The question is which share of In replaced by Ga gives LaInPt (P-62m) a formation energy of −1.1124 eV/atom, within 0.0010 eV/atom. It is answered by calculations with PET-MAD-S 1.6, carried out in UPET 0.3.1. Calculations are available only at the following settings: 0, 33.3, 66.7 and 100 %.

Starting at 33.3 %, the result is −1.1089 eV/atom. This is too high, and one run does not show which way to move, so a second run is made at 0 %. It gives −1.1118 eV/atom. The result agrees with the target of −1.1124 eV/atom within the tolerance, so the search stops here.